**Finding the pressure that gives Mg (hcp) the wanted transverse speed of sound**

Here we search for the pressure at which the transverse speed of sound of Mg (hcp) equals 3.444 km/s to within 0.008 km/s, using PBEsol in VASP 6.6.1. The settings we can compute are limited to 0, 0.5, 1 and 2 GPa.

To begin with, we calculate at 0 GPa and get 3.357 km/s.

A first run at the outermost setting gave a value that was too low. The only way to go from there is toward the other end, so we tried 0.5 GPa next and got 3.402 km/s.

Drawing a straight line through the last two results puts the target at about 0.97 GPa. We run at 1 GPa, the closest setting available, and get 3.439 km/s.

That falls within the tolerance, which finishes the search after three runs.